The task was to identify which of 12 crystals that contain tantalum has a mean nearest-neighbour distance of 2.1525 Å within 0.0200 Å. The mean nearest-neighbour distance was computed successively for individual candidates with HSE12s in the unnamed code. The following table gives the known mean atomic mass of each candidate.

| candidate | structure | mean atomic mass (u) |
|---|---|---|
| TaVGe | I4/mmm | 101.5 |
| HfTaGe | I4/mmm | 144.0 |
| TaRuGe | P-6m2 | 118.2 |
| Ta2C | P-31m | 124.6 |
| TaNb7N8 | P-6m2 | 59.0 |
| Ta3WSi2 | Fmm2 | 130.5 |
| TaNi6Si4 | P-6m2 | 58.7 |
| TaWMo4 | Cmmm | 124.8 |
| TaMo3N4 | P-3m1 | 65.6 |
| TaNbGe | I4/mmm | 115.5 |
| TaVB4 | Pmma | 45.9 |
| TaN | NiAs type | 97.5 |

Earlier results for crystals that contain tantalum show that those with a higher mean atomic mass mostly have a larger mean nearest-neighbour distance. This trend was used to guide the choice among the candidates.

1. The first candidate, TaN, gives a mean nearest-neighbour distance of 2.1967 Å.
2. The value lies above the target. The next candidate, TaMo3N4, has a lower mean atomic mass of 65.6 u and gives 2.1422 Å.

The result lies within the tolerance, and this crystal is therefore the one sought.